The task here is to find the share of Ti replaced by V that brings the product of resistivity and mean free path of TiFe (CsCl type) to 8.1 ×10⁻¹⁶ Ω m², with a tolerance of 0.6 ×10⁻¹⁶ Ω m². The answer comes from calculations with PBEsol using VASP. Calculations are available only at the following settings: 0, 33.3, 66.7 and 100 %.

A first run at 33.3 % yields 9.7 ×10⁻¹⁶ Ω m². The result is too high, but one run says nothing about the direction. A second run at 66.7 % gives 8.3 ×10⁻¹⁶ Ω m². At 66.7 % we obtain 8.3 ×10⁻¹⁶ Ω m², which meets the target. In total the search needed two runs.